This page records a search for the pressure that brings the mean nearest-neighbour distance of MnHgPb2O4 (P4/mmm) to 2.19 Å (tolerance 0.01 Å), using PET-OMat-S as implemented in UPET. Runs can be carried out at 0, 2.5, 5 and 7.5 GPa and at no other settings.

A first calculation at 0 GPa gives a value of 2.27 Å.

So far the value is too high. It is known that pressure usually brings the atoms closer together. The search therefore continues with 5 GPa, and the result is 2.19 Å.

This result is close enough to the target, within the stated tolerance, and the search ends at this point.